Calculations with r2SCAN+D3(BJ) in VASP are used to find the thickness of a film with (11-20) faces for which CdS (NiAs type) attains an electron affinity of 4.805 eV, to within 0.030 eV. The calculations were carried out on structures that had already been relaxed with PBE. The settings considered here are restricted to 3.8, 7.6, 11.5 and 15.3 Å.

A first calculation at 7.6 Å gives 4.524 eV.

As the value lies below the target and one run alone does not indicate the trend, 15.3 Å is tried next, giving 4.788 eV.

The target is thus reached within the tolerance, and the search was completed after two runs.